The task is to find, among 13 films with (10-10) faces, a crystal whose ionisation energy is 4.598 eV, allowing a deviation of 0.090 eV. We calculate the candidates one after another with PBE in GPAW. We start from earlier calculations, which provide the band gap of each candidate. The following table summarizes them.

\begin{tabular}{lrrr}
\hline
candidate & crystal structure & film & band gap (eV) \\
\hline
Ge2TeSe(10-10) & – & 7 Å, Se at the surface & 0.160 \\
HgSe(10-10) & P3\_221 & 12.4 Å & 1.337 \\
SiGe3(10-10) & P6\_3mc & 3.5 Å, H-capped & 1.631 \\
Pb3Te2Se(10-10) & P-3m1 & 15.8 Å & 0.618 \\
MgZn4O5(10-10) & – & 14 Å, Mg at the surface & 1.112 \\
HfSiC2(10-10) & P6\_3mc & 5.8 Å & 0.931 \\
Li3YBi2(10-10) & P-3m1 & 8.1 Å & 0.265 \\
Si5SnC6(10-10) & P31m & 9.5 Å & 1.724 \\
InAs(10-10) & wurtzite & 11.3 Å & 0.528 \\
Mg3Te2S(10-10) & – & 12 Å, S at the surface & 2.317 \\
CaLiAs(10-10) & P-62m & 18.6 Å & 0.874 \\
BN(10-10) & wurtzite & 4.4 Å & 4.539 \\
CdSe(10-10) & wurtzite & 15.2 Å & 0.997 \\
\hline
\end{tabular}

Among films with (10-10) faces, a larger band gap has mostly gone together with a higher ionisation energy in earlier results. This helps us decide which candidate to try next.

Our starting candidate is Li3YBi2(10-10), whose ionisation energy is found to be 3.561 eV. We are below the target, so we look for a larger band gap. The choice falls on SiGe3(10-10), with 1.631 eV, which gives 4.919 eV. If we draw a straight line through the last two results, we expect the target near a band gap of 1.308 eV. The closest remaining crystal is HgSe(10-10) (1.337 eV), which yields 5.697 eV. Here the rule of thumb fails: the result for HgSe(10-10) is further from the target. The band gap is a useful guide, but not a complete one. We are above the target, so we look for a smaller band gap. The choice falls on Pb3Te2Se(10-10), with 0.618 eV, which gives 4.595 eV. This crystal meets the target within the tolerance, which concludes the search.